This part of the work searches over strain along [001] under uniaxial stress for ZrHf2TiO8 (Cm) until its band gap matches 2.849 eV to within 0.010 eV, using PBEsol calculations in GPAW. Only -1.5, 0, +1.5 and +3 % are open to us as settings for the runs.

First up is the run at 0 %, which gives 2.940 eV. That is too high, and one run doesn't tell us which way to go, so we tried -1.5 % next. It gives 3.040 eV. From the last two points, a straight line hits the target at roughly +1.4 %. The closest setting on offer is +1.5 %, with a result of 2.854 eV. We are now within the tolerance of the target, so no further runs are needed. In total the search took three runs.